Sought: the shear strain between [001] and [110] at which Al (fcc) has a mean nearest-neighbour distance of 2.8094 Å, within 0.0020 Å. Calculations with SCAN in VASP. The available settings are limited to 0, +1.12, +2.25 and +3.38 %.

At 0 % the value is 2.8323 Å. With the value from the extreme setting too high, the search moves inward to +1.12 %, which gives 2.8211 Å. The last two runs, joined by a straight line, put the target near +2.3 %. At +2.25 %, the closest setting available: 2.8099 Å. The search is complete after three runs, as this result lies within tolerance.